We searched 12 crystals that contain cadmium for a band gap of 1.206 eV within 0.050 eV, running WC in GPAW on one candidate at a time. Before these calculations, the crystal structures were relaxed with r2SCAN. The known mean atomic mass of all candidates is given below.

| candidate | structure | mean atomic mass (u) |
|---|---|---|
| CdHg3As8 | C222 | 109 |
| LaY2Cd3 | P-3m1 | 109 |
| Cd3TeS2 | Cmc2_1 | 88 |
| Cd3Te2Se | Imm2 | 112 |
| Zr5CdPb3 | P6_3/mcm | 132 |
| CdHgTeSe | I-4m2 | 130 |
| Ga2CdSnO6 | P-6m2 | 47 |
| Cd2SeS | P3m1 | 84 |
| AlGaCdTe2S2 | C2 | 75 |
| CdZnS2 | P3m1 | 60 |
| Al3GaCd2S8 | C2 | 45 |
| CaCdSn2P4 | I-4 | 64 |

The choice was guided by earlier results for crystals that contain cadmium: a higher mean atomic mass mostly went with a smaller band gap.

For the first candidate, CdHg3As8, the band gap came out as 0.000 eV. Since the result was too low, we chose CdZnS2, with a lower mean atomic mass of 60 u. It gave 1.177 eV. This was the crystal the search had been looking for, found after two runs.